## The pressure required for a chosen lattice parameter c in TiB2 (P6/mmm)

At which pressure does the lattice parameter c of TiB2 (P6/mmm) come to 3.197 Å, to within 0.004 Å? We answer this question with PBE calculations in CP2K 2026.2. Only the settings 0, 4, 8, 12 and 16 GPa may be used for runs. Intermediate values are not accessible.

Starting at 16 GPa, we obtain 3.151 Å.
Because pressure usually shortens the lattice parameters, a result that is too low tells us on which side of the current setting to look. The next run uses 12 GPa and yields 3.168 Å.
From a linear estimate based on the last two runs, the target should be reached at about 5.2 GPa. The run at 4 GPa, the nearest possible setting, gives 3.206 Å.
Between 4 GPa and 12 GPa the target must be crossed. Accordingly we calculate at 8 GPa and find 3.187 Å.
The search ends without a suitable setting. The results for 4 GPa and 8 GPa, which are adjacent settings, lie on either side of 3.197 Å, yet neither is within the tolerance. Of the two, 4 GPa comes closest, giving 3.206 Å. Interpolating linearly between them, one would reach the target at about 5.9 GPa.